Calculations with PBE in VASP 6.6.1 are used to find a biaxial strain in the (0001) plane for KNbSe2 (P6_3/mmc). At that setting, the volume per atom should equal 22.940 Å³ within 0.050 Å³. Calculations are available only at the following settings: -3, -2, -1 and 0 %.

The search starts at -3 %, which gives 22.207 Å³. So far the result is too low. It is known that stretching a crystal usually gives it more volume. The search therefore moves to -2 %. The value there is 22.556 Å³. Drawing a straight line through the last two points, we expect the target near -0.9 %. The run at -1 %, the nearest setting, gives 22.909 Å³. That value falls within the tolerance, and the search stops here.

The runs described so far are gathered in the table below, in their original order.

```
strain (%)  volume per atom (Å³)
-3                        22.207
-2                        22.556
-1                        22.909
```